Take 13 crystals of three elements. We look for a maximum zone-centre phonon frequency without LO shift of 151 cm⁻¹, with a tolerance of 20 cm⁻¹. We calculate one crystal after another with PET-OMat-S in UPET 0.3.1.

We start from what earlier calculations give us. That is the bulk modulus of every candidate, listed below.

| candidate | bulk modulus (GPa) |
|---|---|
| WMo2Si6 (C222) | 202.84 |
| InB5P6 (Cm) | 121.72 |
| FeCoPd2 (P2/m) | 163.28 |
| Ti2VC3 (Immm) | 264.53 |
| MnNiP2 (P-3m1) | 147.98 |
| HgZnTe2 (R3m) | 37.06 |
| Zr3HfO8 (Immm) | 199.28 |
| Sc4Ga3N7 (C2/m) | 186.44 |
| CoAuSn2 (R3) | 96.43 |
| Ti6GaPb (P-6m2) | 112.13 |
| ZrW2Mo (P2/m) | 211.88 |
| BaZrGa6 (P4/mmm) | 55.08 |
| TaCrN2 (P-6m2) | 265.89 |

Here is a rule of thumb for crystals of three elements. When the bulk modulus is higher, the maximum zone-centre phonon frequency without LO shift is mostly higher, too. Earlier results support this, and we use it to choose.

The first candidate is BaZrGa6. Its maximum zone-centre phonon frequency without LO shift comes out at 174 cm⁻¹. The value is above the target. Next comes a crystal with a lower bulk modulus: HgZnTe2, at 37.06 GPa. Its result is 161 cm⁻¹. That result falls inside the tolerance. The search ends here with this crystal, after two runs.